Which of 9 crystals of space group P2/m has a volume per atom of 13.61 Å³, within 0.40 Å³? To answer this, we calculate the volume per atom with RPBE in SIESTA, one candidate at a time.

The table below gives the known mean atomic mass of each candidate.

```
candidate   mean atomic mass (u)
VAlCu4O8                   32.86
VZn4AlO8                   33.39
Na2LiSc3S6                 31.68
ZrW2Mo                    138.71
Y2ScAlN4                   38.22
LaAlGaAu3                 137.75
LaAlAu3Ge                 138.24
LaAlInAu3                 145.27
VAlCd4O8                   46.83
```

The choice is guided by earlier results for crystals of space group P2/m. In these, a higher mean atomic mass mostly comes with a larger volume per atom. We begin with VAlCu4O8. Its volume per atom comes out as 10.59 Å³. As the value falls short of the target, a crystal with a higher mean atomic mass is chosen next. This is VAlCd4O8, at 46.83 u, and the result is 12.38 Å³. That is too low, so the next candidate should have a higher mean atomic mass: LaAlGaAu3, at 137.75 u. It gives 21.01 Å³. After three runs, it is worth taking stock. The rule behind the search, together with the values computed so far, places the wanted mean atomic mass between 46.83 u and 137.75 u. None of the candidates left to try has a value in that interval, so the search stops at this point. Of the crystals computed, VAlCd4O8 came closest, at 12.38 Å³.